Sought: the biaxial strain in its plane at which GaSe (single layer) has a band gap of 1.604 eV, within 0.020 eV. Calculations with PBEsol in FLEUR. Prior structure relaxation: r2SCAN. The available settings are limited to 0, +0.75, +1.5 and +2.25 %.

The first run, at 0 %, gives 1.926 eV. +1.5 % is tried next, as the first run, made at the outermost setting, came out too high and left settings on one side only. Result: 1.591 eV. That matches 1.604 eV within tolerance, and the search stops here, after two runs. Exactly 1.604 eV lies at about +1.442 %, interpolated between runs.